Searching among crystals of space group P3m1 for a crystal with a chosen mean nearest-neighbour distance

The search covers 16 crystals of space group P3m1 and looks for a mean nearest-neighbour distance of 2.6342 Å, allowing 0.0300 Å. Candidates are calculated singly with PET-OMAD-S, using UPET 0.3.1.

For all candidates the mean atomic mass is known in advance, as the following table shows.

| candidate | mean atomic mass (u) |
|---|---|
| Ti8VAlC3N3 | 34 |
| AlNiCu | 50 |
| GaB2SbP2 | 46 |
| Ga3InSb2N6 | 54 |
| Ga3InB2N6 | 36 |
| Al3In3Sb2N4 | 60 |
| Hf5NbAl2C4 | 91 |
| Si3GeC4 | 26 |
| Al3Ga3Sb5As | 81 |
| InBSb2 | 92 |
| Si2SnPb | 96 |
| SnPb2C | 136 |
| ZrHfN2 | 74 |
| AlGa5In2P8 | 53 |
| Zn2HgTeS2 | 87 |
| Ga3AsPN | 55 |

For crystals of space group P3m1, a higher mean atomic mass has mostly been found together with a larger mean nearest-neighbour distance in earlier results. The search uses this to decide which candidate to calculate next.

The first candidate is GaB2SbP2, whose mean nearest-neighbour distance comes out as 2.1035 Å.

This is too low, so the next candidate should have a higher mean atomic mass. The choice is Si2SnPb, whose mean atomic mass is 96 u, and it gives 2.6199 Å.

With this value the crystal meets the requirement, and no further candidates need to be calculated.